Of 12 crystals that contain phosphorus, which reaches a cohesive energy of 3.664 eV/atom, within 0.100 eV/atom? Calculations with PBEsol in VASP answer this, one candidate at a time. Geometries come from a prior relaxation with r2SCAN. The following table gives the known mean atomic mass of each candidate.

```
candidate,structure,mean atomic mass (u)
B2AsP,Cm,32
InPSe2S2,C2,61
NaPN2,I-42d,20
Al3InP4,Pmm2,40
B6SbP5,P31m,28
Na3P,ReO3 type,25
GaP,wurtzite,50
CuPN2,I-42d,31
Cs2Ca2AsP,P4mm,75
ZnAlPSe,R3m,51
BeAl2SiP4,I-42m,27
MgP2O6,C2/m,20
```

Within crystals that contain phosphorus, earlier results show mean atomic mass and cohesive energy mostly moving in opposite directions, a higher mean atomic mass with a lower cohesive energy. This guides the search.

1. For B2AsP, the first candidate, the cohesive energy is 5.376 eV/atom.
2. The value lies above the target, so InPSe2S2 is chosen for its higher mean atomic mass, 61 u. It yields 3.531 eV/atom.
3. The value falls short of the target, so the next candidate has a lower mean atomic mass. ZnAlPSe, at 51 u, gives 3.690 eV/atom.

This is within the tolerance, and the search stops at this crystal after three runs.